The strain along [001] under uniaxial stress is varied until the volume per atom of Ni2PdPtSiGe3 (Pm) comes to 14.400 Å³, within 0.006 Å³. The runs use r2SCAN in VASP. Only -2.4, -1.6, -0.8 and 0 % are possible as settings for the runs.

At 0 %, the first value is 14.476 Å³. So far the result is too high. It is known that stretching a crystal usually gives it more volume. This points to -1.6 % as the next setting, which gives 14.398 Å³. At -1.6 % the 14.400 Å³ target is reached, with 14.398 Å³. That took two runs.